Which of 14 crystals that contain antimony has a maximum zone-centre phonon frequency without LO shift of 975 cm⁻¹, within 30 cm⁻¹? I calculate the maximum zone-centre phonon frequency without LO shift one candidate at a time with PBE in the unnamed code.

Earlier calculations supply the following mean nearest-neighbour distances for the candidates.

```
candidate      structure  mean nearest-neighbour distance (Å)
GeBiSbS4           I-4m2                               2.7571
AlSbAsN             P3m1                               2.1870
B6Sb                R-3m                               1.8176
AlIn4Sb3P2           R3m                               2.6524
Al2InSbP2           P3m1                               2.4499
Mg4Sb2O9           P-3c1                               2.0150
VPb2SbO6            Amm2                               1.9378
AlGa2In2Sb5          R3m                               2.7383
InB3Sb4              R3m                               2.3730
InSb         zinc blende                               2.8733
LaZnSbSe          P4/nmm                               2.8707
ScPb2SbO6         P4/mmm                               2.1813
FeSbO3               R3c                               1.9533
In2Ni3Sb2             Cm                               2.5969
```

I rely on a trend from earlier results for crystals that contain antimony: those whose mean nearest-neighbour distance is larger mostly have a maximum zone-centre phonon frequency without LO shift that is lower. The search begins with LaZnSbSe, with a maximum zone-centre phonon frequency without LO shift of 174 cm⁻¹. The result is below the target. Next is VPb2SbO6, whose mean nearest-neighbour distance is smaller at 1.9378 Å. It gives 818 cm⁻¹. Below the target, so the next candidate should have a smaller mean nearest-neighbour distance. B6Sb, at 1.8176 Å, gives 964 cm⁻¹. It matches the target of 975 cm⁻¹, and I stop after three runs.